Our task is to find a crystal. It should have an effective electron mass of 0.161 mₑ, within 0.020 mₑ. The candidates are 9 crystals that contain gallium, and we calculate them one by one with r2SCAN in the unnamed plane-wave code. For each candidate, the band gap has been calculated before. These values are collected below.

| candidate | structure | band gap (eV) |
|---|---|---|
| Al3Ga2In3As2P6 | P1 | 1.5 |
| AlGa3PN3 | Cm | 0.4 |
| Ga4Cu2P2SeS3 | C2 | 0.7 |
| Al3GaGeSb2Te | Cm | 1.0 |
| Sc5Ga3O12 | R3 | 5.0 |
| Sc5GaN6 | P-6m2 | 1.4 |
| AlGaIn4N6 | Cm | 0.8 |
| Y2ScGaN4 | R-3m | 1.0 |
| Sc4GaInN6 | Pm | 1.4 |

Earlier work on crystals that contain gallium gives us a hint. If the band gap is larger, the effective electron mass is mostly larger as well. We follow this hint when choosing.

We start with Sc4GaInN6. The calculation gives 0.467 mₑ. The result is above what we want. We turn to Ga4Cu2P2SeS3, which has a smaller band gap of 0.7 eV. Its calculation gives 0.158 mₑ. That is a match. The crystal meets the target of 0.161 mₑ, and the search ends after two runs.